**Finding the biaxial strain in the (0001) plane at which MoSeS (P3m1) reaches a given density**

The question is at which biaxial strain in the (0001) plane the density of MoSeS (P3m1) reaches 6.35 g/cm³, within 0.03 g/cm³. I answered it with PBE+D3(BJ) calculations in VASP 6.6.1. Settings other than -3, -1.5, 0, +1.5 and +3 % cannot be run.

Starting at 0 % gives 6.21 g/cm³. The value so far is too low. Since stretching a crystal usually lowers its density, the next run was -1.5 %, which gave 6.36 g/cm³.

This lies within the tolerance of the target, which ends the search. An interpolation between the runs places exactly 6.35 g/cm³ at about -1.40 %.